We determine the strain along [11-20] under uniaxial stress at which the volume per atom of NbFeSe4 (P-6m2) reaches 20.347 Å³ to within 0.010 Å³, using rev-vdW-DF2 calculations in VASP. The settings considered here are limited to -0.75, 0, +0.75 and +1.5 %.

Starting at 0 %, we obtain 20.276 Å³.
The present value is too low. Because stretching a crystal usually gives it more volume, the appropriate next setting is +1.5 %, and this yields 20.431 Å³.
From a linear estimate through the last two points, the target should lie at roughly +0.69 %. At +0.75 %, the closest available setting, we obtain 20.354 Å³.
The target is reproduced within the tolerance, and the search terminates at this point.